At which biaxial strain in the (11-20) plane does the mean nearest-neighbour distance of ScAuGe (P6_3mc) come to 2.6773 Å, give or take 0.0007 Å? We answer this with r2SCAN runs in VASP. The available settings are limited to 0, +1, +2 and +3 %, and the answer must be sought among these.

The first run, at +2 %, gives 2.6853 Å. With the value too high and knowing that stretching a crystal usually moves its atoms apart, we step over to 0 %. That run gives 2.6769 Å. That is within the tolerance, so the search stops here after two runs. For the record, interpolation between runs puts exactly 2.6773 Å at about +0.10 %.